Target: lattice parameter c of Sn (I4_1/amd) equal to 3.126 Å, tolerance 0.020 Å. Variable: share of Sn replaced by Ge. Method: PBEsol. Program: Quantum ESPRESSO 7.5. Runs are available only at the following settings: 0, 25, 50, 75 and 100 %.

Starting at 25 %, the result is 3.086 Å. This is below the target. One run does not show in which direction to move, so a second run is made at 75 %. It gives 2.922 Å. The value moved away from the target, so the setting is changed to the other side, 0 %. Result: 3.161 Å. Between 0 % and 25 %, two neighbouring settings, the computed value passes through the target of 3.126 Å. Neither run lies within the tolerance, however. The nearest value, 3.161 Å, belongs to 0 %. A linear fit through both results reaches the target at about 12 %.